Using PBEsol in CP2K, we searched for the pressure that brings the volume per atom of SrSn2PbO6 (P-6m2) to 15.36 Å³, with a tolerance of 0.05 Å³. The set of settings we were able to run comprises 0, 1.5, 3 and 6 GPa and nothing else.

At 0 GPa, the first calculation returned 15.65 Å³.

The value obtained so far was too high, and since pressure lowers the volume per atom, the search moved to 1.5 GPa, which gave 15.34 Å³. Since this is within the tolerance, the search was complete.